For Al2SbAs (P-4m2), the aim is to locate the biaxial strain in the (001) plane at which the maximum zone-centre phonon frequency without LO shift equals 301 cm⁻¹ within 1 cm⁻¹. The runs below were done with MACE-MPA-0 in MACE 0.3.16. Calculations for this entry are available only at -2, -1, 0, +1 and +2 %.

The first run, at 0 %, gives 310 cm⁻¹.

The result is above what is sought. To learn which way the setting should change, a second calculation is done at +1 %, which gives 305 cm⁻¹.

Taking a straight line through the previous two runs, the target falls at about +1.8 %, and the closest setting that can be used, +2 %, produces 301 cm⁻¹.

With this the result falls inside the tolerance, so no further runs are needed.